This search looks for the share of S replaced by Te that brings the volume per atom of Zn4Be2Se3S3 (Cm) to 21.71 Å³ within 0.20 Å³. All runs use PBEsol in VASP. We can run the calculations at 0, 33.3, 66.7 and 100 %, and at no other settings.

A first run at 33.3 % comes out at 20.29 Å³. As the value is below the target and the direction is not yet known, a run at 66.7 % follows. The result is 21.81 Å³. Being within the tolerance, this result concludes the search.